The task: find the pressure at which Cr2AsP (P-6m2) has a net spin moment per atom of 1.001 μB, give or take 0.006 μB. Each trial is a PBE calculation run in VASP 6.6.1. The available settings are limited to 0, 1.5, 3, 4.5 and 6 GPa.

We start at 3 GPa. The result is 1.036 μB. Too high so far. To see which way the value moves, we make a second run at 0 GPa, which gives 1.097 μB. A linear estimate from the last two runs puts the target at roughly 4.7 GPa. The nearest setting we can use is 4.5 GPa, which gives 1.002 μB. That is within the tolerance of the target, so no further runs are needed.